Using r2SCAN in VASP, we calculate the formation energy of 11 crystals of four elements one by one until one reaches −1.31 eV/atom within 0.10 eV/atom.

For guidance, the table gives the mean atomic mass of every candidate, already known.

```json
[
  {"candidate": "SrCaTa2O6", "structure": "Imm2", "mean atomic mass (u)": 58.6},
  {"candidate": "TaNb3As2P2", "structure": "Pmm2", "mean atomic mass (u)": 83.9},
  {"candidate": "Ba3Ti2TaO9", "structure": "P4/mmm", "mean atomic mass (u)": 55.5},
  {"candidate": "ZrNbCN", "structure": "R3m", "mean atomic mass (u)": 52.5},
  {"candidate": "MgCr4CoO8", "structure": "F-43m", "mean atomic mass (u)": 29.9},
  {"candidate": "Al6GaSbAs6", "structure": "Cm", "mean atomic mass (u)": 57.4},
  {"candidate": "MgHgPb2As4", "structure": "I-4", "mean atomic mass (u)": 117.4},
  {"candidate": "Ga3In3As5P", "structure": "Pmm2", "mean atomic mass (u)": 79.9},
  {"candidate": "AlB4P4N", "structure": "R3m", "mean atomic mass (u)": 20.8},
  {"candidate": "CuHgSeS", "structure": "P3m1", "mean atomic mass (u)": 93.8},
  {"candidate": "Ta2W2CN", "structure": "P2/m", "mean atomic mass (u)": 125.9}
]
```

Among crystals of four elements, a higher mean atomic mass has mostly gone with a higher formation energy in earlier results, and the choice follows this.

Run 1, Ta2W2CN: −0.43 eV/atom. Above target. The next candidate, CuHgSeS, has a lower mean atomic mass of 93.8 u and gives −0.16 eV/atom. With CuHgSeS, the value moved away from the target despite the guide, so mean atomic mass does not account for everything. Further candidates follow. Since the value is too high, we pick Al6GaSbAs6, whose mean atomic mass is lower at 57.4 u. The result is −0.54 eV/atom. Since the value is too high, we pick MgCr4CoO8, whose mean atomic mass is lower at 29.9 u. The result is −2.38 eV/atom. Linear estimate from the last two results: mean atomic mass about 45.9 u. Nearest remaining: ZrNbCN, with 52.5 u, giving −1.29 eV/atom. This is the crystal that was looked for, and the search ends.